# Screening of crystals of space group R3 for a target band gap

The search covers 14 crystals of space group R3, with the aim of finding a band gap of 1.8 eV (tolerance 0.1 eV). Candidates were calculated one after another with PBEsol in CP2K. The structures used in these calculations had previously been relaxed with r2SCAN. Each candidate is listed below with its mean atomic mass, which was available before the search.

| candidate | mean atomic mass (u) |
|---|---|
| Nb3V3CoRh | 74.17 |
| Li2ZrSeO6 | 28.01 |
| AlGa2InO6 | 37.72 |
| Co4Si3Ge | 49.08 |
| Al2Ga3InN6 | 38.50 |
| TaNbH2O6 | 37.19 |
| Sc2Ga3InN6 | 41.50 |
| AlIn5N6 | 57.09 |
| Sr2Al3Ge3PbH3 | 57.02 |
| Nb3MoO6 | 47.07 |
| Li7NbO6 | 16.96 |
| Pd4Se3S5 | 68.57 |
| Li2ZrWO6 | 38.49 |
| ScGa2InO6 | 39.52 |

Within crystals of space group R3, earlier results link a higher mean atomic mass to a smaller band gap in most cases. The candidates were chosen on this basis. Starting with Li7NbO6, the band gap comes out as 3.8 eV. Too high. Moving to a higher mean atomic mass, the next candidate is ScGa2InO6 (39.52 u), which yields 2.7 eV. A straight line through the last two points reaches the target at a mean atomic mass of about 57.98 u. Among the candidates not yet calculated, AlIn5N6 (57.09 u) is closest and yields 0.2 eV. A straight line through the last two results puts the target at a mean atomic mass of about 45.85 u. Of the remaining candidates, Nb3MoO6 (47.07 u) comes nearest and gives 0.0 eV. Nb3MoO6 moved the result away from the target. The mean atomic mass thus does not fully govern the outcome, and the search was continued. Since the value falls short of the target, Sc2Ga3InN6 was taken next because of its lower mean atomic mass of 41.50 u. The result is 1.8 eV. The result matches the target of 1.8 eV within the tolerance, so this is the crystal sought.